To find the strain along [100] under uniaxial stress at which Ti4Si3Ge (P2/m) had a mean nearest-neighbour distance of 2.574 Å, within 0.001 Å, a series of PBEsol calculations was run in Quantum ESPRESSO. Only the settings 0, +1.5, +3 and +4.5 % were available for the runs.

At 0 %, the first run gave 2.598 Å.

At the outermost setting the value was too high. This left the settings on one side only, and of these +1.5 % was taken next. It gave 2.589 Å.

A linear estimate from the last two runs put the target at about +4.0 %, so the next run was made at the nearest available setting, +4.5 %. It gave 2.574 Å.

This met the target within the tolerance, which concluded the search.